Finding the biaxial strain in the (0001) plane at which NiO2 (P-3m1) reaches a given minimum direct gap

At which biaxial strain in the (0001) plane does NiO2 (P-3m1) have a minimum direct gap of 1.807 eV, within 0.006 eV? The calculations below, done with G0W0@PBE in VASP, answer this. These values rest on structures relaxed with PBE+D3(BJ). Runs are possible only at -1, -0.5, 0, +0.5 and +1 %.

I started at 0 %, which gives 1.755 eV. This is below the target, and the direction is not yet known. A second run at −1 % gives 1.804 eV. The result is within the tolerance. The search is finished after two runs.